For LiGaTe2 (I-42d), the transverse speed of sound depends on the pressure. This search finds the pressure that gives a transverse speed of sound of 1.639 km/s, within 0.005 km/s. The calculations are done with PET-OMAD-S in UPET 0.3.1. Calculations are restricted to the settings 0, 0.5, 1 and 2 GPa.

At 0.5 GPa, the first run gives 1.624 km/s. The target is higher than this result. A second point is needed to find the direction. At 0 GPa, the value is 1.565 km/s. The direction was wrong. A run at 1 GPa, on the opposite side, follows. The result is 1.641 km/s. The result matches the target of 1.639 km/s within the tolerance. No further runs are needed.